Using MACE-MPA-0+D3(BJ) in MACE 0.3.16, we looked for the biaxial strain in the (10-10) plane at which the mean nearest-neighbour distance of ScGa2InO6 (P-3m1) equals 1.9813 Å to within 0.0020 Å. Because runs can only be done at -3, -2, -1 and 0 %, the question has to be settled at one of these settings.

A first run at 0 % comes out at 1.9902 Å.

Our current value is too high. Physics points the way here: stretching a crystal usually moves its atoms apart. Following that, we moved to −1 % and obtained 1.9805 Å. The result is within the tolerance, which completes the search after two runs.